At which biaxial strain in the (001) plane does Si3Ge4Sn (Amm2) have a density of 4.176 g/cm³? A deviation of up to 0.008 g/cm³ is accepted. The search uses GFN1-xTB calculations run in tblite 0.8.0. Runs are possible only at the following settings: -1.2, 0, +1.2 and +2.4 %.

The first run is made at +1.2 %. It gives 4.201 g/cm³.

The current value is too high. It is known that stretching a crystal usually lowers its density. The next setting is chosen on that basis. The run uses +2.4 %. It gives 4.160 g/cm³.

Between +1.2 % and +2.4 % there is no further setting. Their results enclose the target of 4.176 g/cm³. Each result is outside the tolerance. The nearest is +2.4 %. It gives 4.160 g/cm³. The target would be reached at about +1.9 % on a straight line.